Crystals that contain sulfur: a search by density

Among 14 crystals that contain sulfur, we want one whose density comes to 4.9 g/cm³, within 0.1 g/cm³. The calculations use PET-OMAD-S in UPET, one candidate at a time. Before we start, the table shows the known mean atomic mass of every candidate.

```
candidate     structure  mean atomic mass (u)
GaAg2BSe2S2          C2                 64.79
In2HgS4          spinel                 79.78
KCu4S3           P4/mmm                 48.68
Nb2SeS             Pmm2                 74.21
Mg3ZnSe2S2       I4/mmm                 45.04
Ca4Se3S           Pm-3m                 53.66
Pd4Te3Se4S           P1                 96.37
CuBiS2            I-42d                 84.16
Zn4Se3S          P4/mmm                 66.31
ZnS            wurtzite                 48.72
GePbTeS            Pmm2                109.87
Zn2Hg2TeS3         P3m1                 94.47
SiGeSn2Se4S4         C2                 65.19
In2S3              R-3c                 65.16
```

Here is a helpful pattern from earlier results: among crystals that contain sulfur, the mean atomic mass and the density mostly rise together. So we let the mean atomic mass guide our choice. We begin with In2HgS4, and the result is 5.8 g/cm³. The value is above the target. We move to a lower mean atomic mass and pick Zn4Se3S, with 66.31 u, which gives 6.2 g/cm³. The result for Zn4Se3S moved away from the target, against the rule of thumb. So the mean atomic mass does not decide everything here, and we carry on with the search. To bring the value down, we go to a crystal with a lower mean atomic mass: KCu4S3, at 48.68 u. This gives 4.8 g/cm³. That is the crystal we wanted. The search ends here.